## Which of the crystals that contain selenium meets a target minimum direct gap

Here the question is which of 11 crystals that contain selenium reaches a minimum direct gap of 1.0 eV, within 0.1 eV. We answer it by calculating one candidate after another with PBE in FLEUR. Before these calculations, the crystal structures had been relaxed with PBEsol. The known mean atomic mass of the candidates is collected in the following table.

<table>
<tr><th>candidate</th><th>structure</th><th>mean atomic mass (u)</th></tr>
<tr><td>In4SeS3</td><td>Pm</td><td>79</td></tr>
<tr><td>Mg3Te2Se</td><td>P-3m1</td><td>68</td></tr>
<tr><td>Pb2TeSe</td><td>R-3m</td><td>155</td></tr>
<tr><td>NaNbSe2</td><td>P6_3/mmc</td><td>68</td></tr>
<tr><td>GeSe</td><td>R3m</td><td>76</td></tr>
<tr><td>GeSe2</td><td>I-42d</td><td>77</td></tr>
<tr><td>Zn2SeS</td><td>Cm</td><td>60</td></tr>
<tr><td>MgCd3Se2S2</td><td>Cmm2</td><td>73</td></tr>
<tr><td>ZrHfSe4</td><td>P2_1/m</td><td>98</td></tr>
<tr><td>Cd4Te2SeS</td><td>Pm</td><td>102</td></tr>
<tr><td>Ge4Sn3Te3Se4</td><td>R3m</td><td>96</td></tr>
</table>

Among crystals that contain selenium, a higher mean atomic mass mostly goes with a smaller minimum direct gap, as earlier results show. The search uses this to pick candidates. For the first candidate, Zn2SeS, the calculation gives 1.7 eV. Since the value is too high, the search moves to Ge4Sn3Te3Se4, whose mean atomic mass is higher at 96 u. Its result is 0.2 eV. A linear estimate calls for a mean atomic mass of about 77 u. The nearest candidate still untried is GeSe2, at 77 u, and its result is 1.7 eV. A straight line through the last two results puts the target at a mean atomic mass of about 86 u. Of the candidates left, In4SeS3 comes nearest with 79 u, and it gives 1.4 eV. After four runs, the search ends without a match. The results so far and the guiding rule place the wanted crystal at a mean atomic mass between 79 u and 96 u, yet none of the untried candidates falls in that range. The closest result belongs to In4SeS3, at 1.4 eV.